### Biaxial strain in the (0001) plane required for a target strain normal to the plane in Ga2O3 (R-3c)

The target is a strain normal to the plane of -1.83 % for Ga2O3 (R-3c), within 0.20 %, and the setting to be found is the biaxial strain in the (0001) plane. All runs use PBEsol in the unnamed plane-wave code. The available settings are limited to -2.4, -1.2, +1.2 and +2.4 %, and no runs are possible between or beyond them.

A first run at -2.4 % gives 1.89 %.

The value so far is too high. Since a crystal that is stretched in a plane usually gets thinner across it, the next run moves to +1.2 %, which gives -0.89 %.

A straight line through the last two runs reaches the target at about +2.4 %. The nearest available setting is +2.4 %, which gives -1.75 %.

That result is close enough to -1.83 %, and the search stops.